We look for a crystal among 8 films that contain silicon whose work function is 3.755 eV, to within 0.030 eV. Each candidate is calculated separately with PBEsol, using Quantum ESPRESSO 7.5.

For each candidate, the mean nearest-neighbour distance is known from previous calculations, as listed here.

```json
[
  {"candidate": "CoSi2(110)", "crystal structure": "P4/mmm", "film": "7.6 Å", "mean nearest-neighbour distance (Å)": 2.261},
  {"candidate": "CaPd2Si2(100)", "crystal structure": "I4/mmm", "film": "8.3 Å", "mean nearest-neighbour distance (Å)": 2.517},
  {"candidate": "TiPdSi2(100)", "crystal structure": "Pmn2_1", "film": "7.8 Å", "mean nearest-neighbour distance (Å)": 2.494},
  {"candidate": "ScSi(001)", "crystal structure": "Cmcm", "film": "10.9 Å", "mean nearest-neighbour distance (Å)": 2.563},
  {"candidate": "NbSi2(0001)", "crystal structure": "P6_422", "film": "8.8 Å", "mean nearest-neighbour distance (Å)": 2.562},
  {"candidate": "CoNiSiGe(010)", "crystal structure": "Pmc2_1", "film": "5.8 Å", "mean nearest-neighbour distance (Å)": 2.243},
  {"candidate": "VNiSi(110)", "crystal structure": "half-Heusler", "film": "3.8 Å", "mean nearest-neighbour distance (Å)": 2.244},
  {"candidate": "Zr6SiCN2(0001)", "crystal structure": "–", "film": "10 Å, Si at the surface", "mean nearest-neighbour distance (Å)": 2.268}
]
```

Previous results for films that contain silicon suggest a rule we can use here: a larger mean nearest-neighbour distance mostly comes with a smaller work function. We pick candidates accordingly.

1. Run 1: CoNiSiGe(010), which gives 4.370 eV.
2. Since we are above the target, we move to a larger mean nearest-neighbour distance. TiPdSi2(100), at 2.494 Å, gives 4.487 eV.
3. Contrary to the rule of thumb, TiPdSi2(100) took us further from the target. The mean nearest-neighbour distance evidently does not decide everything, and the search goes on. We are above the target and go to a larger mean nearest-neighbour distance: the calculation for NbSi2(0001), with a mean nearest-neighbour distance of 2.562 Å, yields 4.058 eV.
4. We are above the target and go to a larger mean nearest-neighbour distance: the calculation for ScSi(001), with a mean nearest-neighbour distance of 2.563 Å, yields 3.750 eV.

The search is complete: this is the crystal we were after, found after four runs.